The aim was a lattice parameter c of 8.681 Å for NbCl4 (C2/m), with a tolerance of 0.008 Å, reached by varying the share of Cl replaced by Br. All runs were done in the unnamed code at the PBE+D3(BJ) level. Runs were available for 0, 37.5, 62.5, 87.5 and 100 %, and only for these.

Starting at 0 %, the calculation returned 8.236 Å. With the first run at the end of the range and its value too low, only one direction was left to search. The run at 37.5 % followed and returned 8.514 Å.

From the last two runs, a linear estimate placed the target near 60 %. Since 62.5 % was the closest available setting, it was used, giving 8.618 Å. A linear estimate from the last two runs put the target at about 78 %. The run was made at 87.5 %, the closest setting available, and gave 8.680 Å. This was within the tolerance, and the search ended after four runs.